**Screening crystals that contain lithium for a given longitudinal speed of sound**

The question is which of 12 crystals that contain lithium has a longitudinal speed of sound of 5.76 km/s, within 0.10 km/s. The longitudinal speed of sound was calculated for one candidate at a time, with PBEsol in VASP.

For each candidate, the mean nearest-neighbour distance from earlier calculations is as follows.

```
candidate,structure,mean nearest-neighbour distance (Å)
LiC,I4_1/acd,1.7246
LiGa2Ni,Heusler,2.5234
Li2TaSbO6,R3,1.9677
Li2AlGaO4,C2/m,1.9764
Li3BrO,Pm-3m,2.1319
LiTaO3,R3c,1.9453
Li5GaTeN2,P4/mmm,2.0961
LiInC,half-Heusler,2.3184
Li4AsH,I4_1/a,1.9719
LiInS2,I4_1/amd,2.5625
Li3NbTe3Se,R3m,2.5356
Li4BrN,R-3m,2.0994
```

The choice of the next candidate is guided by earlier results for crystals that contain lithium, in which a larger mean nearest-neighbour distance mostly coincided with a lower longitudinal speed of sound.

Starting with Li4BrN, the result is 5.58 km/s.

Since the result is below the target, I chose a crystal with a smaller mean nearest-neighbour distance, namely Li5GaTeN2 (2.0961 Å), which gave 4.76 km/s.

Contrary to the expected trend, Li5GaTeN2 took the result further from the target. The mean nearest-neighbour distance alone does not decide the outcome. Since the result is below the target, I chose a crystal with a smaller mean nearest-neighbour distance, namely LiTaO3 (1.9453 Å), which gave 5.82 km/s.

This crystal is therefore the one that was sought.